# How the number of layers can bring WS2 (R3m) to a wanted band gap

At which number of layers does the band gap of WS2 (R3m) come to 1.36 eV, within 0.04 eV? This question is answered here with PBE+D3(BJ) calculations in the unnamed code. Only the settings 1, 2, 3 and 4 layers were available for the runs.

At 3 layers, the first calculation gives 1.13 eV.

As the value so far is too low and one run gives no direction, a second calculation at 1 layer was carried out, with the result 1.92 eV.

As the target is somewhere between the results at 1 layer and 3 layers, a run at 2 layers, between the two, was made next, and the result is 1.37 eV.

As this falls within the allowed deviation from 1.36 eV, the search stopped here, having taken three runs in total.